**Finding the pressure that gives InP (zinc blende) a chosen volume per atom**

The question is which pressure brings the volume per atom of InP (zinc blende) to 25.9 Å³, within 0.1 Å³. Runs with GFN1-xTB in tblite are used to find it. Runs could be carried out at 0, 1, 2 and 3 GPa and at no other setting.

The initial setting is 3 GPa. It gives 25.6 Å³. It is known that pressure lowers the volume per atom. With the current value too low, this fixes the side on which the next setting lies. The run at 1 GPa gave 26.3 Å³.

The last two runs suggest, by a linear estimate, a setting of about 2.1 GPa. The closest available one is 2 GPa. It gives 25.9 Å³. The target was 25.9 Å³, and this result lies within the tolerance. The search therefore ends.